Among 8 crystals that contain palladium, I am looking for one with an elastic constant C44 of 23.3 GPa, within 1.0 GPa. I calculate the elastic constant C44 one candidate at a time with PET-OMat-S in UPET. For each candidate, the volume per atom from earlier calculations is listed below.

\begin{tabular}{lrr}
\hline
candidate & structure & volume per atom (Å³) \\
\hline
Ti4Pd7Ge6 & Im-3m & 15.998 \\
YPd3 & Cu3Au type & 17.555 \\
LaPd3 & Cu3Au type & 18.922 \\
NiPdBi2 & P-3m1 & 21.440 \\
NiPd2IrSi2 & P3m1 & 14.364 \\
Zr2ZnPd & P4/mmm & 18.708 \\
MnCoPd3Pt3 & P-4m2 & 14.805 \\
BaPd2AsP & P4mm & 21.956 \\
\hline
\end{tabular}

I used a trend from earlier results for crystals that contain palladium. Those with a larger volume per atom mostly have a lower elastic constant C44.

First I calculated NiPd2IrSi2, and the elastic constant C44 is 60.5 GPa. Since the result is too high, I moved to Zr2ZnPd, whose volume per atom is larger at 18.708 Å³. The result is 41.9 GPa. The value is above the target. I therefore chose NiPdBi2, with its larger volume per atom of 21.440 Å³, and got 40.2 GPa. Above target, so the next candidate is BaPd2AsP, with a larger volume per atom of 21.956 Å³. It gives 22.9 GPa. This is the crystal I was looking for, so the search ends after four runs.